## Worked exercise: searching crystals of space group P-42m for a given band gap

The task is to find, among 11 crystals of space group P-42m, one whose band gap is 2.07 eV to within 0.08 eV. Each candidate is calculated in turn with PBEsol in VASP. The atomic positions and cell shapes come from an earlier relaxation with PBE. The table below lists the candidates with their mean atomic mass, which is already known.

\begin{tabular}{lr}
\hline
candidate & mean atomic mass (u) \\
\hline
YAl2InN4 & 39.2 \\
ScAlGa2N4 & 33.4 \\
CaMgZn2O4 & 32.4 \\
BaSr3Sn4O12 & 53.4 \\
MgZn2CuO4 & 35.3 \\
MgZn2SnO4 & 42.2 \\
ScAlIn2N4 & 44.7 \\
MgZn2GeO4 & 36.5 \\
ScAlB2N4 & 18.7 \\
MgZn2CdO4 & 41.4 \\
Ta2SiGe4Pb & 111.0 \\
\hline
\end{tabular}

We can be guided by a trend seen before in crystals of space group P-42m: those with a higher mean atomic mass mostly have a smaller band gap.

Starting with MgZn2CuO4, we find a band gap of 0.00 eV. The value falls short, which points to a crystal with a lower mean atomic mass. For ScAlB2N4 (mean atomic mass 18.7 u) the calculation yields 2.04 eV. This is the crystal we were looking for, so the search ends after two runs.